# Finding the biaxial strain in the (001) plane at which AlGa2As3 (Imm2) reaches a target mean nearest-neighbour distance

The question addressed here is the biaxial strain in the (001) plane needed for the mean nearest-neighbour distance of AlGa2As3 (Imm2) to reach 2.497 Å within 0.002 Å. It is answered by PET-OMat-S calculations run in UPET 0.3.1. Calculations are available only at 0, +1.5, +3 and +4.5 %.

The search starts at 0 %, where the result is 2.485 Å. It is known that stretching a crystal usually moves its atoms apart. Given a result that is too low, the search continued with +1.5 %, which gave 2.498 Å. This lies within the tolerance, and the search ends after two runs. The runs, interpolated, suggest that exactly 2.497 Å corresponds to about +1.38 %.